Using PBEsol in GPAW 26.7.0, we look for the strain along [1-100] under uniaxial stress that brings the density of SnC (P6_3mc) to 6.90 g/cm³, with a tolerance of 0.01 g/cm³. The available settings are limited to -3, -1.5, 0, +1.5 and +3 %.

Our first try is at 0 %, which gives 6.84 g/cm³.

Our current value is too low, and stretching a crystal usually lowers its density. The search therefore moves to -1.5 %, which gives 6.90 g/cm³. This lies within the tolerance around the target of 6.90 g/cm³, and the search stops after two runs.